# Dependence of the density of GeSnTeS (P4/mmm) on pressure

At what pressure does the density of GeSnTeS (P4/mmm) reach 5.91 g/cm³ within 0.01 g/cm³? Runs with r2SCAN in VASP settle this. Calculations are available only at 0, 1, 2 and 3 GPa, so the answer must be chosen from these settings.

The first run, at 1 GPa, gives 5.72 g/cm³. Because pressure raises the density, a value that is too low calls for a move to 2 GPa. That setting gives 5.82 g/cm³. A straight line through the last two runs reaches the target near 2.9 GPa. The nearest available setting, 3 GPa, gives 5.91 g/cm³. This meets the target of 5.91 g/cm³ within the tolerance, and no further runs are needed.